The strain along [010] under uniaxial stress is varied until the mean nearest-neighbour distance of HfTi2VO8 (P2) equals 1.909 Å to within 0.001 Å. Each run is a calculation with LDA in GPAW 26.7.0. The set of admissible settings is restricted to -2, -1, 0, +1 and +2 %.

The first run, at 0 %, gives 1.905 Å.

The present value is too low. As stretching a crystal usually moves its atoms apart, the appropriate next setting is +1 %. The calculation at this setting gives 1.908 Å.

With 1.908 Å at +1 %, the target is reached, and no further runs are required.